**The share of Ge replaced by Hf at which Ge2Se3S (single layer) reaches the target mean nearest-neighbour distance**

At which share of Ge replaced by Hf does the mean nearest-neighbour distance of Ge2Se3S (single layer) reach 2.561 Å, within 0.005 Å? Calculations with PBE in GPAW 26.7.0 are used to find out. Runs can be performed at 0, 25, 50, 75 and 100 % and at no other settings.

Starting at 75 %, the calculation returns 2.604 Å. The result lies above the target. To learn which way to move, a second run is made at 25 %. It gives 2.559 Å. This is within the tolerance, and the search ends. By interpolation between the runs, the value of exactly 2.561 Å falls at about 27.2 %.